## Finding the biaxial strain in the (110) plane that gives FeCo6Pt (P4/mmm) a target mean nearest-neighbour distance

We look for the biaxial strain in the (110) plane at which FeCo6Pt (P4/mmm) has a mean nearest-neighbour distance of 2.516 Å, within 0.001 Å, using EAM calculations in LAMMPS. Calculations are available only at the following settings: -1.5, -0.75, 0, +0.75 and +1.5 %.

At -1.5 %, the result is 2.486 Å. So far the result is too low. It is known that stretching a crystal usually moves its atoms apart. The search therefore continues with 0 % and obtains 2.507 Å. The last two runs, joined by a straight line, point to about +0.64 %. The run at +0.75 %, the nearest setting, gives 2.512 Å. The linear estimate from the last two runs is about +1.35 %. We take +1.5 %, the nearest setting available, and obtain 2.516 Å. The search is complete, since the result now meets the target of 2.516 Å within the tolerance. It used four runs.